Task: search 14 crystals that contain gallium for an elastic constant C12 of 50 GPa within 4 GPa, running PET-MAD-S 1.6 in UPET for one candidate at a time. Below, volume per atom for each candidate, taken from earlier calculations.

| candidate | structure | volume per atom (Å³) |
|---|---|---|
| Ga3AlAs4 | P-4m2 | 22.85 |
| Al2Ga2InAs5 | R3m | 23.95 |
| Ga2In2SbAsP2 | P3m1 | 25.66 |
| Al2Ga2InP5 | R3m | 21.41 |
| Ga4Sb2PN | R3m | 22.09 |
| Mg3GaN | Pm-3m | 15.47 |
| Sc2Ga | P6_3/mmc | 20.31 |
| GaP | Pa-3 | 18.76 |
| Al2GaAsN4 | I-42m | 11.59 |
| LiGaS2 | P3m1 | 20.00 |
| Ga3In2N5 | R3m | 13.02 |
| Ga2CuGeN4 | P-6m2 | 10.89 |
| Ga2InAs3 | I-4m2 | 24.64 |
| Ga2In2Sb3P | R3m | 29.78 |

For crystals that contain gallium, earlier results show that those with a larger volume per atom mostly have a lower elastic constant C12, so the choice follows volume per atom.

1. The first candidate is Ga2In2SbAsP2, with an elastic constant C12 of 40 GPa.
2. Too low, so the next pick has a smaller volume per atom: Ga2InAs3, 24.64 Å³, giving 22 GPa.
3. The result for Ga2InAs3 moved away from the target, against the rule of thumb, so volume per atom is not all that counts. The search goes on. Since the value is too low, Al2Ga2InP5 follows, its volume per atom being smaller at 21.41 Å³. It yields 46 GPa.

The search ends here: this crystal is the one sought, after three runs.